### Screening films that contain phosphorus by ionisation energy

The target is an ionisation energy of 5.8 eV, with a tolerance of 0.1 eV. We compute candidates from 8 films that contain phosphorus one after the other, using optB88-vdW in CP2K 2026.2. The crystal structures stem from an earlier relaxation with PBEsol.

Before the search starts, we list the band gap of each candidate from earlier calculations.

| candidate | crystal structure | film | band gap (eV) |
|---|---|---|---|
| AlGa4As3P2(11-20) | R3m | 5.9 Å | 0.3 |
| AlTlAsP(11-20) | P3m1 | 4.1 Å | 1.8 |
| Mg3P2(0001) | P-3m1 | 13.0 Å | 1.6 |
| Ga2PN(11-20) | R3m | 7.0 Å | 1.0 |
| BaZn2P2(101) | I4/mmm | 3.8 Å | 0.5 |
| Al2InP3(100) | I-4m2 | 4.0 Å | 2.0 |
| Al2GaP3(11-20) | P3m1 | 3.9 Å | 2.2 |
| Sr2ZnAsP(100) | Cmc2_1 | 6.3 Å | 0.2 |

Earlier results indicate that, among films that contain phosphorus, the ionisation energy is mostly higher when the band gap is larger. We let this guide the search.

We start with Al2InP3(100). The calculation gives 6.0 eV.

Too high. Next comes Mg3P2(0001), with a smaller band gap of 1.6 eV. We obtain 4.0 eV.

A linear estimate from the last two results places the target near a band gap of 2.0 eV. We take AlTlAsP(11-20), the closest remaining candidate at 1.8 eV, and obtain 5.8 eV.

The result lies within the tolerance. We take this crystal as the answer and end the search.